Goal: find the shear strain between [1-100] and [11-20] at which ScAlGaN3 (P3m1) has a minimum direct gap of 1.594 eV within 0.020 eV, using LDA calculations in GPAW 26.7.0. Structures used here were relaxed beforehand with PBE. At settings other than 0, +1.8, +3.6 and +5.4 %, no runs can be done.

The search begins at 0 %, with a result of 1.945 eV.

Too high: that was the outcome of the first run, made at the end of the available range. With the search now confined to one side, +3.6 % is tried next and gives 1.707 eV.

Following a straight line through the last two runs leads to about +5.3 %. At +5.4 %, nearest to that, the result is 1.582 eV.

The target of 1.594 eV is met within the tolerance, and the search is complete after three runs.

Each run named in the text is listed here, earliest first.

```
strain (%),minimum direct gap (eV)
0,1.945
3.6,1.707
5.4,1.582
```